Candidates: 16 crystals of space group Pnma that contain sulfur. Target formation energy -0.884 eV/atom ± 0.080 eV/atom. One calculation per candidate, PET-OMAD-S, UPET 0.3.1. Mean nearest-neighbour distance for each candidate, from earlier calculations:

```
candidate	mean nearest-neighbour distance (Å)
AgAuS	2.39
LiAgS	2.40
K2S3	2.51
SnS	2.63
AgAsS	2.33
Na2S	2.78
CuAgS	2.32
CuBiS2	2.35
CuSbS2	2.32
Sc2PbS4	2.61
Rb2S	3.25
LuScS3	2.55
AuAsS	2.34
BaZrS3	2.63
CuAsS	2.26
LaLuS3	2.67
```

For crystals of space group Pnma that contain sulfur, earlier results give a trend: where the mean nearest-neighbour distance is larger, the formation energy is mostly lower. The choice of candidates follows this.

The first candidate, AgAsS, gives -0.054 eV/atom.

Too high, so the search moves to a larger mean nearest-neighbour distance. Sc2PbS4, with 2.61 Å, gives -1.579 eV/atom.

From the last two results, linearly, target at mean nearest-neighbour distance ≈ 2.48 Å. K2S3 comes closest with 2.51 Å and gives -0.830 eV/atom.

This crystal fits. No further candidates checked.